## Matching a set ionisation energy within films with (100) faces

Which of 8 films with (100) faces has an ionisation energy of 5.605 eV, within 0.100 eV? The ionisation energy is calculated for one candidate at a time with PBE in GPAW.

The band gap of each candidate is known from previous calculations:

| candidate | crystal structure | film | band gap (eV) |
|---|---|---|---|
| La2SnS5(100) | Pbam | 4.0 Å | 1.280 |
| CsRbGa2S4(100) | C2 | 14.1 Å | 2.724 |
| Mg2Zn3O5(100) | C2/m | 6.8 Å | 1.327 |
| NbVO5(100) | Pmn2_1 | 3.7 Å | 2.381 |
| Sc2GeTe2Se2(100) | Imm2 | 8.5 Å | 0.557 |
| Cd3Se2S(100) | Imm2 | 6.5 Å | 1.596 |
| MgZnF4(100) | Cmmm | 6.7 Å | 4.375 |
| TiO2(100) | C2/m | 17.6 Å | 2.736 |

Among films with (100) faces, a larger band gap mostly goes with a higher ionisation energy, according to earlier results. The search uses this.

Run 1 is TiO2(100). Its ionisation energy is 7.449 eV. The result exceeds the target. Next is a crystal with a smaller band gap, Mg2Zn3O5(100) (1.327 eV), which gives 5.203 eV. A linear estimate from the last two results gives a band gap of about 1.579 eV. The closest remaining candidate is Cd3Se2S(100) (1.596 eV), which yields 5.744 eV. The search stops here with no match. For the band gap, the results so far and the search rule give a range of 1.327 eV to 1.596 eV, which contains no untried candidate. In total, three runs were made, and the closest was Cd3Se2S(100) with 5.744 eV.